We looked among 12 single layers that contain bromine for one whose band gap came to 1.651 eV, within 0.100 eV, calculating one candidate after another with PBEsol in VASP. Earlier calculations had already given the mean nearest-neighbour distance of each candidate, as listed below.

```
candidate   mean nearest-neighbour distance (Å)
CrGaBr6                                    2.48
Mg3BrCl5                                   2.51
Na2ReI4Br2                                 2.70
PbIBr                                      3.09
Mg4I5Br3                                   2.77
CrCoS2Br2                                  2.32
MnBrO                                      2.13
MgGeBr6                                    2.51
Ni2PBr2Cl                                  2.32
La2IBrN2                                   2.29
Mg2GeBr6                                   2.68
ZnSnI4Br2                                  2.72
```

For single layers that contain bromine, earlier results suggested that a larger mean nearest-neighbour distance usually meant a larger band gap, so the search followed that lead.

First came Mg4I5Br3, and its band gap turned out to be 3.685 eV. That was too high, so the next candidate had a smaller mean nearest-neighbour distance: CrGaBr6, with 2.48 Å. It gave 1.615 eV. With that result, the search had found its crystal after two runs.